Selecting from crystals that contain magnesium for a required effective electron mass

Using PBEsol in VASP, we calculate the effective electron mass of 11 crystals that contain magnesium one after the other until one of them comes within 0.01 mₑ of 0.15 mₑ. Earlier calculations provide the minimum direct gap of every candidate, as summarized in the following table.

```
candidate,structure,minimum direct gap (eV)
La2MgGeO6,R-3,4.56
Mg4CdO5,Immm,2.76
Li2Mg2PN,R3m,0.62
Mg2HgTe2Se,Imm2,0.94
MgZn5S6,P3m1,2.15
Mg3ZnCd2Te6,Cm,1.30
MgCd2Te2S,I-4m2,1.08
MgHgS2,P-4m2,1.08
Mg4Te2SeS,R3m,1.49
Mg2CdHgTe4,Cm,0.95
SrMgGe,half-Heusler,0.88
```

Earlier results suggest a useful rule for crystals that contain magnesium: those with a larger minimum direct gap mostly have a larger effective electron mass. The search followed this rule. Our first candidate, Mg2HgTe2Se, gives an effective electron mass of 0.11 mₑ. Since the value is too low, the next choice is Mg2CdHgTe4, with a larger minimum direct gap of 0.95 eV. Its result is 0.10 mₑ. Mg2CdHgTe4 did not behave as the rule of thumb predicts, so the minimum direct gap is not all that counts. The search continues from here. To bring the value up, we take MgHgS2, which has a larger minimum direct gap (1.08 eV). This gives 0.15 mₑ. That matches the target of 0.15 mₑ, and the search stops after three runs.